# A search of crystals that contain boron for a given shear modulus

We look for a shear modulus of 98 GPa, within 3 GPa, among 10 crystals that contain boron. Each candidate gets its own rev-vdW-DF2 calculation in VASP.

The table lists the formation energy of each candidate from earlier calculations.

| candidate | structure | formation energy (eV/atom) |
|---|---|---|
| BN | zinc blende | −1.373 |
| B3SbN2 | P31m | −0.250 |
| AlBAsN | Amm2 | −0.551 |
| BAs | P-6m2 | 0.422 |
| BP | P6_3/mmc | −0.019 |
| BN | P6_3/mmc | −1.365 |
| B2SbN3 | P6_3/mcm | −0.404 |
| Ga5BN6 | P-62m | −0.302 |
| Al5BN6 | P-62m | −1.030 |
| BN | R3m | −1.368 |

Among crystals that contain boron, those with a higher formation energy mostly have a lower shear modulus. We use this trend to choose the next candidate. Al5BN6 is calculated first and gives 47 GPa. This is too low. The next candidate should have a lower formation energy. BN (R3m), at −1.368 eV/atom, gives 97 GPa. The result matches the target within the tolerance. The search ends with this crystal after two runs.